Among 12 films with (100) faces that contain chlorine, one with an ionisation energy of 5.756 eV (tolerance 0.100 eV) is sought. Each candidate is calculated in turn at the PBEsol level in VASP.

Values of band gap for each candidate, from earlier calculations, are listed below.

| candidate | crystal structure | film | band gap (eV) |
|---|---|---|---|
| Na5Br2Cl3(100) | C2/m | 13.6 Å | 4.43 |
| Al2Ga2P2NCl3(100) | – | 10 Å, N at the surface | 2.12 |
| Zn2NCl(100) | Pna2_1 | 9.1 Å | 1.84 |
| BaCaH2Cl2(100) | – | 9 Å, Ca at the surface | 3.76 |
| Si3SnCl(100) | – | 13 Å, H-capped, Cl at the surface | 0.67 |
| BaLa2Cl8(100) | C2/m | 12.6 Å | 4.02 |
| Cu2AgCl3(100) | I-4m2 | 3.8 Å | 1.16 |
| LaClO(100) | P4/nmm | 4.1 Å | 4.69 |
| ZnCl2(100) | Pna2_1 | 6.4 Å | 4.40 |
| Al2Ga2SbP2Cl3(100) | – | 10 Å, Sb at the surface | 1.31 |
| Na2MgCl4(100) | Pbam | 6.9 Å | 4.09 |
| Sr2CN2Cl2(100) | C2/m | 14.3 Å | 3.53 |

Among films with (100) faces that contain chlorine, a larger band gap has mostly been found together with a higher ionisation energy in earlier results. This trend is used to select candidates.

Na2MgCl4(100) is calculated first and gives 6.918 eV.

The result exceeds the target. The next candidate has a smaller band gap: Al2Ga2P2NCl3(100) (2.12 eV), which gives 6.496 eV.

Above target. Next is Cu2AgCl3(100), with a smaller band gap (1.16 eV). Result: 4.880 eV.

A straight line through the last two results puts the target at a band gap of about 1.68 eV. Of the remaining candidates, Zn2NCl(100) comes nearest (1.84 eV), and it gives 5.763 eV.

This crystal is the one sought, and the search ends.